Finding the biaxial strain in the (10-10) plane that gives LiPd (WC type) its target Fermi velocity

Goal: find the biaxial strain in the (10-10) plane at which the Fermi velocity of LiPd (WC type) reaches 7.60 ×10⁵ m/s, within 0.02 ×10⁵ m/s. We run PBEsol calculations in VASP. The setup allows runs at -1.5, 0, +1.5 and +3 % and at no other settings.

The run at 0 % gives 7.49 ×10⁵ m/s. Below target, direction unknown. Second run at −1.5 %: 7.61 ×10⁵ m/s. The result falls within the tolerance, and the search ends.